Here the goal is an effective electron mass of 0.5 mₑ, to within 0.1 mₑ, among 9 crystals of four elements. I did the calculations one by one with PBEsol in FLEUR. The crystal structures come from a prior PBE relaxation.

From earlier calculations I already had the minimum direct gap of each candidate:

```json
[
  {"candidate": "Zn2GeSnO6 (R3)", "minimum direct gap (eV)": 1.1},
  {"candidate": "GaInHgTe4 (I-4)", "minimum direct gap (eV)": 0.5},
  {"candidate": "YSc2InN4 (P2/m)", "minimum direct gap (eV)": 0.7},
  {"candidate": "AlAgSeS (I2_12_12_1)", "minimum direct gap (eV)": 1.4},
  {"candidate": "Cs2LiYCl6 (Fm-3m)", "minimum direct gap (eV)": 4.8},
  {"candidate": "Sr2MgWO6 (I4/m)", "minimum direct gap (eV)": 3.0},
  {"candidate": "YSc2InN4 (I4/mmm)", "minimum direct gap (eV)": 0.6},
  {"candidate": "Tl2SnPbI6 (P4/m)", "minimum direct gap (eV)": 1.0},
  {"candidate": "SrMgZnN2 (P2/c)", "minimum direct gap (eV)": 1.0}
]
```

For crystals of four elements, earlier results show that those with a larger minimum direct gap mostly have a larger effective electron mass, so I used that to guide the choice.

1. First I calculated SrMgZnN2 and got 0.1 mₑ.
2. That is too low. The next candidate has a larger minimum direct gap. It is AlAgSeS, at 1.4 eV, and it gives 0.2 mₑ.
3. A straight line through the last two results puts the target at a minimum direct gap of about 2.6 eV. Of the candidates left, Sr2MgWO6 comes nearest with 3.0 eV, and it gives 1.2 mₑ.

So the search ends without a result this time. Given what I've computed and the rule I followed, a minimum direct gap between 1.4 eV and 3.0 eV is what I'd need, but there's no untried candidate left in that range. The value that came closest was that of AlAgSeS, 0.2 mₑ, and that was after three runs.